Search among crystals that contain tungsten for a crystal with a set Fermi velocity

The question addressed is which of 11 crystals that contain tungsten has a Fermi velocity of 3.854 ×10⁵ m/s, within 0.100 ×10⁵ m/s. The Fermi velocity is calculated one candidate at a time with LDA+SOC in GPAW. The structures used here had been relaxed beforehand with r2SCAN. The following table gives the mean atomic mass, already known, for each candidate.

| candidate | structure | mean atomic mass (u) |
|---|---|---|
| NiW | P4/mmm | 121.3 |
| WMo | Cmme | 139.9 |
| TaWAs2 | Pmm2 | 128.7 |
| CuRuWMo | Pmm2 | 111.1 |
| RuW | P4/nmm | 142.5 |
| VWB2 | Amm2 | 64.1 |
| NbW | Cmme | 138.4 |
| AlWMo | I4mm | 102.3 |
| NbW | Cmmm | 138.4 |
| TaW | Cmme | 182.4 |
| NbW3 | Cmmm | 161.1 |

For crystals that contain tungsten, it is known from earlier results that a higher mean atomic mass mostly goes with a higher Fermi velocity. Candidates are chosen with this in mind. A first calculation was made for NbW (Cmme), giving 5.924 ×10⁵ m/s. The last result lies above the target, which points to a crystal with a lower mean atomic mass. AlWMo, at 102.3 u, produces 3.371 ×10⁵ m/s. Drawing a straight line through the last two results gives a mean atomic mass of about 109.1 u for the target. Among those left, CuRuWMo (111.1 u) is nearest, and it yielded 3.790 ×10⁵ m/s. The result matches the target, 3.854 ×10⁵ m/s, and this crystal is accepted. The search is completed after three runs.